To find, among 11 crystals of space group P4/mmm, the one with a Young's modulus of 175 GPa, within 7 GPa, I calculated the candidates one by one using PET-OMat-S in UPET 0.3.1.

Earlier calculations give the volume per atom for every candidate, and I have collected these in the following table.

| candidate | volume per atom (Å³) |
|---|---|
| Ti2TaAlRu4 | 14.743 |
| TiNbAl2Cu4 | 13.912 |
| MnGa2Ru | 14.006 |
| YAlAs2 | 22.645 |
| TiTaSi2 | 16.831 |
| Mn4Co3Pt | 12.536 |
| TaVCN | 10.168 |
| HfAlPd6 | 15.506 |
| Al4Co4NiRu | 11.925 |
| NiPd | 13.173 |
| MnFe2Co3 | 10.975 |

Since earlier results for crystals of space group P4/mmm show that a larger volume per atom mostly comes with a lower Young's modulus, I let this guide the choice.

The search began with Al4Co4NiRu, at 240 GPa.

Being too high, the result pointed to a crystal with a larger volume per atom. That was MnGa2Ru, at 14.006 Å³, with a result of 124 GPa.

From a straight line through the last two results I estimated a volume per atom of about 13.091 Å³, and NiPd, at 13.173 Å³, was the closest one still untried. Its result was 175 GPa.

That matches 175 GPa, so this crystal is the one the search was after.